# Searching among crystals of three elements for a given mean nearest-neighbour distance

Among 12 crystals of three elements, we seek one with a mean nearest-neighbour distance of 1.8687 Å (within 0.0200 Å). Candidates are calculated singly, with PBEsol in the unnamed plane-wave code, until one meets this.

The table below gives the mean atomic mass of each candidate, which is known in advance.

| candidate | mean atomic mass (u) |
|---|---|
| Ti3Al2N5 (C2/m) | 27 |
| Al3GaO6 (R-3) | 25 |
| Ta5Nb5N12 (P321) | 70 |
| Si2Ge2Sn (Cm) | 64 |
| HfV2C3 (P-3m1) | 53 |
| MoGeO2 (R-3m) | 50 |
| SrGeSn (P-6m2) | 93 |
| MnAg6O4 (P6_3mc) | 70 |
| MgTi2O4 (spinel) | 26 |
| B6AsN5 (P31m) | 17 |
| LiMn2O4 (Imma) | 26 |
| MoSiC2 (R3m) | 37 |

Among crystals of three elements, a higher mean atomic mass has mostly gone together with a larger mean nearest-neighbour distance in earlier results, and this is used to choose among the candidates.

1. We start with MoGeO2. Its mean nearest-neighbour distance is 2.1016 Å.
2. That is too high, so the next candidate is a crystal with a lower mean atomic mass: MoSiC2, whose mean atomic mass is 37 u. It gives 1.9237 Å.
3. Assuming a straight line through the last two results gives an estimated mean atomic mass of 33 u. Of the candidates still open, Ti3Al2N5, with 27 u, is closest. It gives 2.0366 Å.
4. The result for Ti3Al2N5 runs against the expected tendency and moves away from the target. Other things besides mean atomic mass must play a part, so the search continues. Since the value exceeds the target, the next candidate should have a lower mean atomic mass. This is B6AsN5, at 17 u, which yields 1.6235 Å.
5. The last two results, taken on a straight line, point to a mean atomic mass of about 23 u. We therefore take Al3GaO6, whose mean atomic mass of 25 u is nearest, and obtain 1.8653 Å.

Since this agrees with 1.8687 Å, the crystal sought has been found, after five runs.